Adjusting the biaxial strain in the (100) plane until In2SiGeO7 (Cm) has the required volume per atom

I looked for the biaxial strain in the (100) plane at which the volume per atom of In2SiGeO7 (Cm) hits 12.35 Å³ (tolerance 0.02 Å³), using r2SCAN in the unnamed code. Runs are only available at -1.5, -0.75, 0, +0.75 and +1.5 %.

The first run, at 0 %, gives 12.45 Å³. Since stretching a crystal usually gives it more volume and the value so far is too high, -1.5 % is the next setting to try. It gives 12.25 Å³. The last two runs, joined by a straight line, put the target near -0.75 %. The closest available, -0.75 %, gives 12.36 Å³. This is within the tolerance, and the search is done.